The aim here is to find the biaxial strain in the (0001) plane that gives Mo4Se7S (P3m1) a band gap of 0.74 eV, within 0.02 eV. I ran the calculations with rev-vdW-DF2 in VASP. The settings are limited to -2, -1, 0, +1 and +2 %, so any run has to use one of them.

The first run, at -1 %, gave 0.70 eV. The result lies below the target, but one run says nothing about the direction, so I added a run at -2 %. That gave 0.74 eV. Since this lies within the tolerance, no further runs were needed. The search took two runs in total.